The question was at which biaxial strain in the (0001) plane the density of AlInP2 (R3m) reaches 3.676 g/cm³, to within 0.009 g/cm³. I've tried to answer it with GFN1-xTB calculations in tblite 0.8.0. We can run at -3.6, -2.4, -1.2 and 0 %, but not at anything in between or beyond those.

To begin with I did a run at 0 % and got 3.555 g/cm³. Because stretching a crystal usually lowers its density, a value that is too low tells you which side of the range to search. I therefore went to -1.2 % and got 3.612 g/cm³. Drawing a straight line through the last two results gives about -2.5 % for the target. The closest setting I could use was -2.4 %, and there the result was 3.670 g/cm³. That falls within the tolerance, so no further runs were needed.